## A target minimum direct gap among crystals that contain tungsten

The target is a minimum direct gap of 1.72 eV, with a tolerance of 0.03 eV. There are 10 crystals that contain tungsten to choose from. Each minimum direct gap comes from an optB88-vdW calculation in SIESTA 5.4.2.

For reference, the table gives the mean nearest-neighbour distance of all candidates. The numbers are from earlier calculations.

| candidate | mean nearest-neighbour distance (Å) |
|---|---|
| WMoO4 (P-6m2) | 2.05 |
| WTe2 (P6_3/mmc) | 2.77 |
| WO2 (P6_3/mmc) | 2.06 |
| WSe2 (P6_3/mmc) | 2.57 |
| WMoS4 (Cc) | 2.43 |
| ZrWO5 (I4mm) | 1.88 |
| WMoTe4 (Cc) | 2.77 |
| WMoTe2S2 (P3m1) | 2.56 |
| Ba2MgWO6 (Fm-3m) | 2.16 |
| WMoSe4 (P-6m2) | 2.57 |

For crystals that contain tungsten, earlier data link mean nearest-neighbour distance and minimum direct gap in opposite directions. A larger mean nearest-neighbour distance mostly comes with a smaller minimum direct gap. The search follows this link.

For WMoTe4, the first candidate, the minimum direct gap is 0.90 eV. The result is below the target. The next candidate should have a smaller mean nearest-neighbour distance. That is WMoS4, at 2.43 Å, which gives 1.17 eV. The value is too low. The next crystal, Ba2MgWO6, has a smaller mean nearest-neighbour distance of 2.16 Å. The result is 2.84 eV. The search ends here without a match. Based on the results so far and the rule that guided the search, the wanted crystal should have a mean nearest-neighbour distance between 2.16 Å and 2.43 Å. None of the untried candidates falls in that range. The closest result was that of WMoS4, at 1.17 eV.